Find one of 13 crystals that contain lead whose band gap is 5.021 eV, within 0.100 eV. You compute the candidates one after another using r2SCAN in VASP 6.6.1. You start from structures that were already relaxed with PBE.

The mean atomic mass is known for all candidates and appears in the following table.

| candidate | structure | mean atomic mass (u) |
|---|---|---|
| ZrHfPb2O6 | Cm | 78 |
| Mn2HgPb | P4/mmm | 129 |
| BaPb | Cmcm | 172 |
| Na2In3SnPb2 | Pmmm | 115 |
| Cd2Pb8Te5S5 | Cm | 134 |
| MgPbF4 | Pmn2_1 | 51 |
| ScTaPb4 | F222 | 176 |
| Sr2TiPbO6 | I4/m | 53 |
| ZrHfPb2O6 | P4/mmm | 78 |
| LaNi2SnPb | I4mm | 116 |
| SiPb2O4 | I4/mmm | 72 |
| ZrTi2Pb3O9 | P4mm | 64 |
| SnPb3Te4 | P4/mmm | 156 |

We pick candidates with a simple rule that holds for crystals that contain lead: a higher mean atomic mass usually comes with a smaller band gap. Cd2Pb8Te5S5 comes first, with a band gap of 1.074 eV. To raise the value, you take MgPbF4, with a lower mean atomic mass (51 u), and obtain 4.973 eV. The value is close enough to 5.021 eV, so this crystal is the answer.